## A target electron affinity among films that contain oxygen

Below, 11 films that contain oxygen are examined one at a time until one has an electron affinity within 0.1 eV of 5.7 eV. Each electron affinity is calculated with PBE in GPAW 26.7.0. The structures used here are not relaxed with the same method. They were relaxed earlier with PBEsol. The table below lists the band gap of each candidate, taken from earlier calculations.

\begin{tabular}{lrrr}
\hline
candidate & crystal structure & film & band gap (eV) \\
\hline
CdGeSnO4(010) & – & 10 Å, Ge at the surface & 1.5 \\
LiAlO2(11-20) & R-3m & 7.0 Å & 3.3 \\
CdBiBrO2(010) & P2\_1/m & 6.3 Å & 2.9 \\
MgZnO2(11-20) & R3m & 9.7 Å & 1.9 \\
HfTiO4(001) & P2/c & 5.0 Å & 2.7 \\
VSbO4(100) & I-4m2 & 3.9 Å & 2.4 \\
GeO2(0001) & P3\_121 & 5.7 Å & 2.2 \\
TiO2(001) & P2\_1/c & 7.4 Å & 2.8 \\
In2Ge2O7(110) & C2/m & 10.5 Å & 1.6 \\
NbNO(100) & I4\_1md & 5.9 Å & 1.3 \\
LiTaO3(11-20) & R3c & 7.7 Å & 3.1 \\
\hline
\end{tabular}

Earlier results for films that contain oxygen show that those with a larger band gap mostly have a smaller electron affinity. This guides the choice of the next candidate.

The search begins with TiO2(001), and the result is 4.9 eV. The value lies below the target. The next candidate, GeO2(0001), has a smaller band gap of 2.2 eV and yields 5.6 eV. This is the crystal we were looking for, and the search ends here.